# Search for a target volume per atom among crystals that contain lanthanum

This section searches 16 crystals that contain lanthanum for a volume per atom of 23.9 Å³, with a tolerance of 0.7 Å³. The volume per atom of each candidate is computed in turn with VASP 6.6.1 at the r2SCAN level.

Known values of mean atomic mass for each candidate are given in the table.

```
candidate            mean atomic mass (u)
NaLaZr2O6 (Pmma)                    44.03
KLaTaFeO6 (F-43m)                   51.08
LaSc2AlO6 (P-3m1)                   35.18
LaLuSe3 (C2/m)                     110.16
La3Al (Cu3Au type)                 110.93
NaLaTi2O6 (P4/mmm)                  35.36
NaLaZr2O6 (I-42m)                   44.03
LaScTaNbO8 (P2)                     48.81
KLaRu2O6 (Imm2)                     47.61
LaMg2Ag (Heusler)                   73.85
LiLaV2O7 (I-4m2)                    32.70
La2MnNiO6 (Fm-3m)                   48.74
LaScO3 (C2/m)                       46.37
LaIr2 (cubic Laves)                174.45
LaAlPbO4 (I4mm)                     62.44
KLaZrTiO6 (I-4)                     41.31
```

The choice was guided by earlier results for crystals that contain lanthanum, in which a higher mean atomic mass mostly comes with a larger volume per atom.

La3Al is calculated first. Its volume per atom is 31.0 Å³.

The value exceeds the target. Next is LaAlPbO4, whose mean atomic mass is lower, at 62.44 u. The result is 12.9 Å³.

Because the result is too low, LaLuSe3 is calculated next, as its mean atomic mass of 110.16 u is higher. It gives 28.5 Å³.

Too high a value calls for a lower mean atomic mass. The next candidate, LaMg2Ag with 73.85 u, gives 23.6 Å³.

The result matches the target of 23.9 Å³, so this is the crystal sought. The search took four runs.